The question here: at what strain along [100] under uniaxial stress does the volume per atom of Zr4ZnPt (C2/m) reach 19.64 Å³, within 0.01 Å³? We answer it with PBEsol calculations in VASP 6.6.1. In this set of calculations, runs are possible at 0, +1, +2 and +3 % and nowhere in between.

A first run at 0 % comes out at 19.56 Å³. So far the result is too low. We know that stretching a crystal usually gives it more volume. That points us to +2 %, and this run gives 19.65 Å³. That meets the target, so we stop after two runs. Between the runs, interpolation suggests 19.64 Å³ is reached precisely at about +1.78 %.